**Selecting from crystals of three elements by maximum zone-centre phonon frequency without LO shift**

The aim is to find which of 14 crystals of three elements has a maximum zone-centre phonon frequency without LO shift of 505.6 cm⁻¹, to within 20.0 cm⁻¹. The maximum zone-centre phonon frequency without LO shift is calculated for one candidate at a time with MACE-MPA-0 in MACE. Each candidate's mean atomic mass is available beforehand and is given in the table.

| candidate | structure | mean atomic mass (u) |
|---|---|---|
| CeNO4 | Cmcm | 36.4 |
| ZrVSi4 | P2 | 42.4 |
| Mg2Cu3O5 | I-4m2 | 31.9 |
| ZrHfC2 | R-3m | 73.4 |
| Ni3Sn2Bi2 | Cm | 118.8 |
| Zn2GeO3 | P3m1 | 41.9 |
| Y2Mg3As4 | P-43m | 61.2 |
| Cu3Se2S | Cmcm | 63.4 |
| ZrTiSi2 | Pmn2_1 | 48.8 |
| NbGaC2 | R3m | 46.7 |
| Ti3PtSi4 | Pm | 56.4 |
| YZr2Hf | P3m1 | 112.5 |
| Cd2Ni3Sn2 | C2/m | 91.2 |
| CoCu2Ag | P6/mmm | 73.5 |

For crystals of three elements, previous results suggest that the maximum zone-centre phonon frequency without LO shift is mostly lower when the mean atomic mass is higher, and the candidates are chosen with this in mind. The search starts with ZrTiSi2, which gives 367.2 cm⁻¹. As the result is too low, the search moves to a lower mean atomic mass, choosing CeNO4 (36.4 u). This gives 1249.3 cm⁻¹. Drawing a straight line through the two latest results gives a mean atomic mass of about 46.9 u. NbGaC2, with 46.7 u, is the nearest of those remaining and gives 494.2 cm⁻¹. This crystal is therefore the one that was looked for, and no further candidates need checking.